For CaInH2N (P-6m2), the pressure is sought at which the density comes to 3.056 g/cm³ (within 0.020 g/cm³). The runs use vdW-DF-cx in SIESTA 5.4.2. The accessible settings are limited to 0, 1, 2 and 3 GPa.

Starting at 0 GPa, the result is 2.842 g/cm³.

2 GPa is chosen next, because the value is too low and pressure raises the density. It gives 3.183 g/cm³.

The last two runs give a linear estimate of about 1.3 GPa. At 1 GPa, the nearest available setting, the result is 3.052 g/cm³.

The result is close enough to 3.056 g/cm³, and the search is complete after three runs.